For AlGaIn2O6 (Cm), which biaxial strain in the (001) plane brings the in-plane stress to -5.2 GPa, within 0.5 GPa? We calculate it with r2SCAN, using VASP. Only -2, -1, +1 and +2 % are possible settings for a run here.

The first calculation is at -1 %, and it gives -2.6 GPa.
We are too high at the moment. We know that more stretching needs more tensile stress. That points to -2 %, which gives -5.2 GPa.
This is close enough to -5.2 GPa, within the tolerance. The search ends after two runs.